Using SevenNet 0.13.0 with SevenNet-l3i5, we calculate the bulk modulus of 11 crystals of four elements one at a time until one comes within 6 GPa of 171 GPa.

The table below summarizes what earlier calculations give for the mean nearest-neighbour distance of each candidate.

```
candidate           mean nearest-neighbour distance (Å)
Pd3PtGe2Sn2 (Pm)                                 2.6164
TiV2MoN4 (P-3m1)                                 2.1106
LaYSi2O7 (C2/m)                                  1.7687
CoNiCuIr (P3m1)                                  2.4752
HgSiSnO (R3m)                                    2.2621
HfZn2GeO6 (R3)                                   1.9606
NbAlPb2O6 (Fm-3m)                                2.1256
La4Se3SO2 (Pmc2_1)                               2.6150
Ga4Sb2AsP (R3m)                                  2.5046
MgCdPb2N4 (I-4)                                  2.1622
Ti3V3Al2C4 (P3m1)                                2.1728
```

The choice is guided by earlier results for crystals of four elements: those whose mean nearest-neighbour distance is larger mostly have a bulk modulus that is lower. The search opens with La4Se3SO2, and its bulk modulus is 55 GPa. With the result below the target, we try NbAlPb2O6, whose mean nearest-neighbour distance of 2.1256 Å is smaller. Its result is 169 GPa. That settles it: this is the crystal the search set out to find.